# Density of Al2GaInAs3P (Pm) as a function of biaxial strain in the (001) plane

The runs below seek the biaxial strain in the (001) plane at which Al2GaInAs3P (Pm) has a density of 4.301 g/cm³, within 0.004 g/cm³. All of them were carried out with PBEsol in VASP. Calculations in this data set can be run only at 0, +0.5, +1 and +1.5 %, and no intermediate settings are available.

The initial run is made at 0 % and gives 4.389 g/cm³. The result up to here was too high. Given that stretching a crystal usually lowers its density, the appropriate next setting was +0.5 %, and it gave 4.360 g/cm³.

From a straight line through the previous two points, the target should lie at about +1.52 %. The run at +1.5 %, the closest setting available, returns 4.299 g/cm³. That result lies close enough to the target of 4.301 g/cm³, and no further runs were needed.